### Which biaxial strain in the (001) plane yields the wanted volume per atom for Ta2AsP (Imm2)

Task: find the biaxial strain in the (001) plane at which the volume per atom of Ta2AsP (Imm2) reaches 16.69 Å³, within 0.02 Å³. Calculations with PET-OMat-S in UPET answer this. The available settings are -0.5, 0, +0.5 and +1 %, and nothing in between can be run.

A first calculation at 0 % returns 16.74 Å³.

Because stretching a crystal usually gives it more volume, a value that is too high calls for a move toward −0.5 %. There the result is 16.66 Å³. Between −0.5 % and 0 %, two neighbouring settings, the result passes 16.69 Å³. Neither is close enough. −0.5 % is nearest, with 16.66 Å³. By a straight line, the target would be reached at about −0.31 %.